Which of the 13 films that contain niobium has a density of states near the Fermi level of 0.68 states/eV per atom, to within 0.02 states/eV per atom? The density of states near the Fermi level is calculated for one candidate at a time with r2SCAN in VASP 6.6.1. The candidates and their mean nearest-neighbour distance, as found in earlier calculations, are as follows.

```
candidate      crystal structure    film  mean nearest-neighbour distance (Å)
NbAlNi2(110)             Heusler   6.3 Å                               2.4937
ZrTiNbN3(010)               Imm2   6.6 Å                               2.1224
Nb3CN2(010)                 Amm2  13.7 Å                               2.0619
NbRh(110)                 P4/mmm  10.0 Å                               2.7320
NbAlRu2(110)             Heusler   4.3 Å                               2.5269
TaNbRu2(110)              P4/mmm   8.6 Å                               2.6407
NbWMo(010)                  Fmm2   6.8 Å                               2.7247
TiNbC2(11-20)               R-3m   9.3 Å                               2.1177
Nb2C(100)                   Pnma  21.7 Å                               2.1629
NbW2(10-10)            CdI2 type  11.7 Å                               2.6548
NbW4(110)                 I4/mmm   6.7 Å                               2.6899
NbIrSi(001)                 Pnma   7.3 Å                               2.4747
Nb2PC(11-20)            P6_3/mmc   6.5 Å                               2.2315
```

The search draws on a trend seen in earlier results for films that contain niobium, where a larger mean nearest-neighbour distance mostly comes with a higher density of states near the Fermi level.

We begin with Nb2C(100), which gives 0.42 states/eV per atom. As the value falls short of the target, a crystal with a larger mean nearest-neighbour distance is chosen next. This is NbIrSi(001), at 2.4747 Å, and the result is 0.69 states/eV per atom. At 0.69 states/eV per atom, the value for NbIrSi(001) is within tolerance, completing the search after two runs.